The search concerns 9 phosphorus-doped crystals, of which one with a substitution energy of 8.82 eV (within 0.08 eV) is wanted. Each substitution energy is calculated separately with PBEsol in VASP 6.6.1. The table below lists the change in volume per atom of the candidates as known from earlier calculations.

\begin{tabular}{lrrr}
\hline
candidate & crystal structure & defect & change in volume (\%) \\
\hline
In2TeSe & R-3m & P-doped, cell of 28 atoms & -1.5 \\
Ta2NbC3 & P-3m1 & P-doped, cell of 24 atoms & 3.7 \\
TaWN2 & P-6m2 & P-doped, cell of 36 atoms & 2.7 \\
Hg4Te3S & P-43m & P-doped, cell of 32 atoms & -2.4 \\
Si3GeO8 & Cmmm & P-doped, cell of 24 atoms & 8.4 \\
Ca6Pb2SeN & Fm-3m & P-doped, cell of 40 atoms & -0.2 \\
MoCS & Cmc2\_1 & P-doped, cell of 36 atoms & 0.0 \\
Si13Ge3 & Cm & P-doped, cell of 32 atoms & -0.6 \\
MoN & P6\_3/mmc & P-doped, cell of 32 atoms & 3.0 \\
\hline
\end{tabular}

It is known from earlier results for phosphorus-doped crystals that the substitution energy is mostly higher when the change in volume per atom is larger. The search is directed accordingly. For P-doped Si13Ge3, taken first, the substitution energy is found to be 0.14 eV. The value lies below the target. The next candidate, P-doped Si3GeO8, has a larger change in volume per atom (8.4 %) and yields 8.78 eV. This crystal matches the target of 8.82 eV, and the search is stopped.